Runs with PBE in VASP were carried out on HfTiSi2O8 (I-4m2) to find the biaxial strain in the (001) plane that gives a minimum direct gap of 2.856 eV, within 0.020 eV. For this question, results can be obtained at -2.4, -1.2, 0, +1.2 and +2.4 % only.

A first run was made at 0 %, giving 2.623 eV. As the value is too low and the direction could not yet be judged, a second run was carried out at −2.4 %. A value of 2.861 eV was obtained. The tolerance is met, so the search is ended here. The setting that would give exactly 2.856 eV is estimated at about −2.35 % by interpolation between the runs.